At which strain along [100] under uniaxial stress does the density of WMoN2 (Pmm2) reach 12.33 g/cm³, within 0.01 g/cm³? Calculations with SevenNet-0 in SevenNet can answer this. Runs were possible at a fixed set of settings only. These were -1.5, -0.75, 0, +0.75 and +1.5 %.

We start at 0 %. The result is 12.27 g/cm³. The current value is too low. Here the physics helps, since stretching a crystal usually lowers its density. The next setting is therefore -0.75 %. It gives 12.30 g/cm³. A straight line through the last two runs hits the target at about -1.50 %. The nearest available setting is -1.5 %. It gives 12.33 g/cm³. The target is reached, and the search ends after three runs.

Below is a list of every run, from first to last.

```
strain (%),density (g/cm³)
0,12.27
-0.75,12.30
-1.5,12.33
```